This section determines the biaxial strain in the (100) plane at which Mn3Co4WP4 (Pm) attains a density of 8.50 g/cm³, within 0.01 g/cm³, using SevenNet-0 calculations carried out in SevenNet. Calculations are available at 0, +0.75, +1.5 and +2.25 % and at no other settings.

At +2.25 %, the starting point, the result is 8.40 g/cm³. So far the result is too low. It is known that stretching a crystal usually lowers its density, and this points the search toward +0.75 %. The value there is 8.46 g/cm³. A straight line through the last two runs reaches the target at about -0.25 %. The nearest available setting is 0 %, which gives 8.50 g/cm³. The target of 8.50 g/cm³ is thereby met within the tolerance, after three runs in all.